Target: a minimum direct gap of 3.74 eV for TlCl (rock salt), within 0.01 eV. Setting: biaxial strain in the (110) plane. Method: G0W0@r2SCAN in VASP. Before these calculations, the crystal structures were relaxed with PBEsol. For this, the options are -2, -1, 0, +1 and +2 %, with nothing outside that list.

The first run, at +2 %, gives 3.82 eV. Run one used an extreme setting, and its value was too high. That leaves settings on one side only, and +1 % comes next, giving 3.78 eV. A straight line through the last two runs reaches the target at about 0.0 %. The nearest available setting is 0 %, which gives 3.74 eV. The run at 0 % gives 3.74 eV and meets the target. The search took three runs in total.